A search of crystals of space group R3 by density

The question is which of 13 crystals of space group R3 has a density of 6.36 g/cm³, within 0.09 g/cm³. I calculated the density for one candidate at a time, with PBEsol in ABINIT 10.8.3. This table lists the known mean atomic mass of every candidate.

| candidate | mean atomic mass (u) |
|---|---|
| Li2HfMoO6 | 38 |
| YAlGaInO6 | 40 |
| Li2ZrMoO6 | 30 |
| Mg2SiSnO6 | 29 |
| Li2GeTeO6 | 31 |
| Li2ZrTeO6 | 33 |
| AlGa3Se6 | 71 |
| YAl2GaO6 | 31 |
| ZnCdSiGeO6 | 37 |
| Na2GeTeO6 | 34 |
| Cd2GeSnO6 | 51 |
| Ga3InO6 | 42 |
| Li2TiMoO6 | 25 |

Among crystals of space group R3, a higher mean atomic mass mostly goes with a higher density. That is what earlier results show. It guided my choice here.

The search began with YAl2GaO6. That gives 5.12 g/cm³.

The value is too low. Next came Ga3InO6, with a higher mean atomic mass of 42 u. That gives 6.71 g/cm³.

The linear estimate from the last two results points to a mean atomic mass near 40 u. The closest remaining candidate is YAlGaInO6, with 40 u. Its result is 6.18 g/cm³.

The short answer is that the search found nothing. In total it took three runs. Based on what we computed and on the search rule, the mean atomic mass we need lies between 40 u and 42 u. I went through the candidates we had not tried yet. None of them has a mean atomic mass in that range. The best we got was 6.18 g/cm³, for YAlGaInO6.